# A search among crystals that contain aluminium for a wanted value of estimated Vickers hardness

Which of the 10 crystals that contain aluminium has an estimated Vickers hardness within 0.20 GPa of 5.28 GPa? I calculated the candidates in turn with MACE-MPA-0, using MACE 0.3.16. Earlier calculations provide the bulk modulus for every candidate, as shown in the following table.

```
candidate	bulk modulus (GPa)
Al2AsP (R3m)	91.0
GaAlAs2 (R3m)	74.5
Al2Ga2SbP3 (Pm)	78.0
Al2Ga3InN6 (Cm)	162.8
Al6Sb5As (Cm)	54.8
Al3In2As4N (Cm)	74.2
AlGaInSb2As (Cm)	50.0
Al2Ga6As7N (P3m1)	73.2
AlIn5N6 (P31m)	123.3
Al2In2SbAs2P (Pm)	60.9
```

For crystals that contain aluminium, previous results indicate that the bulk modulus and the estimated Vickers hardness tend to rise together: where the bulk modulus is higher, the estimated Vickers hardness is mostly higher as well. This informs the order of candidates.

Starting with Al2Ga2SbP3, the result is 5.75 GPa. The value is too high. Moving to a lower bulk modulus, the next candidate was Al2Ga6As7N, with 73.2 GPa, and it gave 4.22 GPa. Since the result is below the target, I chose a crystal with a higher bulk modulus, namely GaAlAs2 (74.5 GPa), which gave 5.18 GPa. The result agrees with 5.28 GPa, which identifies this crystal as the one sought.